Locating the pressure at which BiSbTe2O2 (Cmmm) attains a prescribed volume per atom

The question here is at which pressure the volume per atom of BiSbTe2O2 (Cmmm) reaches 22.6 Å³, within 0.1 Å³, and calculations with PBE in VASP 6.6.1 are used to answer it. Runs are possible at no settings other than 0, 1.5, 3, 4.5 and 6 GPa, so the question can be answered only to within the spacing of this set.

A first calculation at 0 GPa yields 24.5 Å³. It is known that pressure lowers the volume per atom. With the current value too high, this fixes the side on which the search must continue, and the run with 3 GPa returned 23.5 Å³. A straight line through the last two runs reaches the target at about 5.7 GPa. The nearest available setting is 6 GPa, which gives 22.6 Å³. The value is within the tolerance, so the search stops at this point.